**Screening films that contain silicon for a chosen value of density of states near the Fermi level**

The task is to find which of 14 films that contain silicon has a density of states near the Fermi level of 0.63 states/eV per atom, within 0.02 states/eV per atom. The density of states near the Fermi level is calculated for one candidate at a time, with PBE in VASP 6.6.1.

The following table gives the mean nearest-neighbour distance of every candidate, as found in earlier calculations.

```
candidate,crystal structure,film,mean nearest-neighbour distance (Å)
NiSi(001),P2_13,9.0 Å,2.33
W2MoSi6(100),C2/m,3.9 Å,2.52
ZrTiMo2Si4(100),–,"8 Å, Zr at the surface",2.47
HfNi2Si2(100),I4/mmm,7.5 Å,2.36
TaMnSi4(100),C2/m,7.8 Å,2.46
HfTiSi2(100),Pmn2_1,3.7 Å,2.53
NiIrSiGe(100),Pmn2_1,3.5 Å,2.32
HfNi4Si2Ge(001),–,"12 Å, Hf at the surface",2.33
IrRuSi4(11-20),R-3m,8.0 Å,2.42
WSiC2(11-20),P6_3mc,7.8 Å,1.90
La2SiC3(001),–,"13 Å, Si at the surface",1.89
CoNi3Si3Sn(100),–,"8 Å, Sn at the surface",2.31
CrMoSiGe(001),P2_1,9.7 Å,2.45
TiVSi4(001),P2/c,4.1 Å,2.42
```

To decide which candidate to try, we rely on earlier results for films that contain silicon, in which those with a larger mean nearest-neighbour distance mostly also have a higher density of states near the Fermi level.

We start with WSiC2(11-20) and obtain a density of states near the Fermi level of 0.30 states/eV per atom. As this falls short, the next choice is CoNi3Si3Sn(100), whose mean nearest-neighbour distance of 2.31 Å is larger, and its result is 0.39 states/eV per atom. The result is too low, so we pick HfTiSi2(100), which has a larger mean nearest-neighbour distance of 2.53 Å. Its calculation gives 0.72 states/eV per atom. A linear estimate based on the last two results gives a mean nearest-neighbour distance of about 2.47 Å, and ZrTiMo2Si4(100), with 2.47 Å, is closest among the remaining candidates. Its result is 0.62 states/eV per atom. This crystal satisfies the target of 0.63 states/eV per atom, which ends the search.